The aim is to find, among 13 crystals that contain lutetium, one with an elastic constant C11 of 242.5 GPa, within 10.0 GPa. Candidates are calculated one after the other with SevenNet-l3i5 in SevenNet. From earlier calculations, the mean nearest-neighbour distance is known for each candidate. The values are:

```
candidate            mean nearest-neighbour distance (Å)
Lu4Zn2CuIr (R-3m)                                   2.94
LuAlIn2O6 (R3)                                      2.02
LuAlGa2O6 (R3)                                      1.95
Lu2YF9 (P-3m1)                                      2.22
LuScAl2O6 (P3m1)                                    1.91
Lu2BiN (P4/nmm)                                     2.45
LuAl2 (cubic Laves)                                 2.90
Ce2LuScO6 (P3m1)                                    2.23
LuGaO3 (P6_3cm)                                     2.00
LuYSc2O6 (P3m1)                                     2.17
Cs2LiLuCl6 (R-3m)                                   2.81
Lu2AlGaO6 (R3)                                      1.99
LuNbGe2O8 (I-4m2)                                   1.83
```

The search is guided by earlier results for crystals that contain lutetium, in which a larger mean nearest-neighbour distance mostly came with a lower elastic constant C11.

The search starts with LuNbGe2O8, which gives 320.7 GPa.

Since the value is above the target, the search moves to a larger mean nearest-neighbour distance. Lu2YF9, at 2.22 Å, yields 163.6 GPa.

Linear estimate from the last two results: a mean nearest-neighbour distance of about 2.02 Å. The closest remaining candidate is LuAlIn2O6, at 2.02 Å. Result: 288.9 GPa.

Fitting a straight line to the last two points places the target near a mean nearest-neighbour distance of 2.09 Å. LuYSc2O6, with 2.17 Å, is nearest among those left and yields 250.2 GPa.

This matches 242.5 GPa within the tolerance. The search ends here.